## Finding the strain along [001] under uniaxial stress at which NaMgAs (P4/nmm) reaches a target transverse strain

At which strain along [001] under uniaxial stress does the transverse strain of NaMgAs (P4/nmm) reach 0.357 %, within 0.030 %? Runs with PET-MAD-S 1.6 in UPET 0.3.1 answer this. The available settings are -1.5, -0.75, +0.75 and +1.5 %. No other setting can be run.

The first run, at +0.75 %, gives -0.098 %. It is known that a crystal that is stretched in one direction usually shrinks across it. Because the current value is too low, the next run used -0.75 % and obtained 0.192 %. A straight line through the last two runs reaches the target at about -1.60 %. The nearest available setting, -1.5 %, gives 0.357 %. That result is within the tolerance, and the search stops after three runs.

Each run mentioned above appears in the table below, listed in the order it was made.

```
strain (%)  transverse strain (%)
0.75                       -0.098
-0.75                       0.192
-1.5                        0.357
```